Which of the crystals that contain potassium has the wanted effective electron mass

We searched 12 crystals that contain potassium for one with an effective electron mass of 0.63 mₑ, within 0.02 mₑ, computing the effective electron mass of each candidate in turn with r2SCAN in GPAW 26.7.0.

Earlier calculations give the minimum direct gap of each candidate, listed below.

| candidate | structure | minimum direct gap (eV) |
|---|---|---|
| K2PtBr6 | Fm-3m | 1.331 |
| K6ZnS4 | P6_3mc | 2.405 |
| KNbS3 | R3m | 1.551 |
| K2SnCl6 | P4/mnc | 3.244 |
| CsKMgTe2 | P-4m2 | 2.012 |
| CsKF2 | P4/mmm | 5.899 |
| K2CdSiS4 | I-42m | 2.576 |
| K2S | antifluorite | 2.985 |
| K4CdAs2 | R-3m | 1.078 |
| KLaHf2O6 | Amm2 | 4.314 |
| K2SnCl6 | P2_1/c | 3.388 |
| K2AgBiCl6 | Fm-3m | 3.145 |

In earlier results for crystals that contain potassium, the effective electron mass was mostly larger where the minimum direct gap was larger. The search uses this as a guide.

Starting with KLaHf2O6, we obtain 0.66 mₑ.

Since the result is too high, we chose K2SnCl6 (P2_1/c), whose minimum direct gap is smaller at 3.388 eV, and obtained 0.78 mₑ.

The outcome for K2SnCl6 (P2_1/c) runs against the rule of thumb, showing that the minimum direct gap does not account for everything. The search continued. Since the result is too high, we chose CsKMgTe2, whose minimum direct gap is smaller at 2.012 eV, and obtained 0.27 mₑ.

Joining the last two results by a straight line suggests a minimum direct gap of roughly 2.983 eV. The closest remaining candidate is K2S, at 2.985 eV, which yields 0.38 mₑ.

As this falls short of the target, we moved to K2SnCl6 (P4/mnc), a crystal with a larger minimum direct gap (3.244 eV), which gives 0.63 mₑ.

The target, 0.63 mₑ, is thus matched within the tolerance, and the search ends with this crystal after five runs.